To locate the biaxial strain in its plane at which NbSeS (single layer) attains a film height of 3.274 Å within 0.007 Å, we performed AM05 calculations in SIESTA at several settings. Within the present set of calculations, the setting can take only the values -3, -1.5, 0, +1.5 and +3 %, and values in between are not accessible.

At 0 %, the starting point of the search, the result is 3.240 Å.

The result lies below the target. One run alone does not reveal the direction in which to move, so we try +3 % next and obtain 3.173 Å.

From a straight line through the last two points, the target should lie at about −1.5 %. The closest setting that can be used is −1.5 %, which yields 3.275 Å.

With 3.275 Å at −1.5 %, the target of 3.274 Å is met, and the search ends after three runs.